Which biaxial strain in the (100) plane gives Sr3Zr3Co2Ni2 (Cm) a density of 5.692 g/cm³? We accept results within 0.006 g/cm³. The calculations use SIESTA 5.4.2 with PBEsol. The available settings are -0.5, 0, +0.5 and +1 %. Runs at any other setting are not possible.

At −0.5 %, the first run gives 5.776 g/cm³.

With the value too high, and knowing that stretching a crystal usually lowers its density, we choose +0.5 %. This run gives 5.689 g/cm³.

This meets the target. The search is over after two runs.

To hit 5.692 g/cm³ exactly, the setting would be about +0.466 %, interpolated between the runs.